At which biaxial strain in its plane does the minimum optical phonon frequency of B2SbN (single layer) reach 135 cm⁻¹, within 1 cm⁻¹? Calculations with PBEsol in VASP can answer this. Runs were possible at a fixed set of settings only. These were 0, +0.75, +1.5 and +2.25 %.

A first calculation at +1.5 % gives 129 cm⁻¹. That is too low. One run does not show which way to go, so we try 0 %. It gives 116 cm⁻¹.

A linear estimate from the last two results points to about +2.19 %. We run the closest setting, +2.25 %, and get 134 cm⁻¹. The target is reached, and the search ends after three runs.